## Finding the thickness of a film with (001) faces that gives SiN2 (Pa-3) the wanted mean nearest-neighbour distance

Using WC in GPAW 26.7.0, we look for the thickness of a film with (001) faces at which SiN2 (Pa-3) reaches a mean nearest-neighbour distance of 1.583 Å, allowing 0.001 Å either way. The available settings are 4.4, 6.7, 8.9 and 11.1 Å, and no others can be run.

Starting at 11.1 Å, we get 1.595 Å. The first run already used the setting at one end of the range, and the result came out too high. That leaves only the settings on one side, so the next run uses 8.9 Å, which gives 1.593 Å. The step helped but did not get us there, so we push on to 4.4 Å, which gives 1.583 Å. With that, the result is inside the tolerance and no further runs are needed.

Below is the complete run log for this search, in the order the runs were made.

| thickness (Å) | mean nearest-neighbour distance (Å) |
|---|---|
| 11.1 | 1.595 |
| 8.9 | 1.593 |
| 4.4 | 1.583 |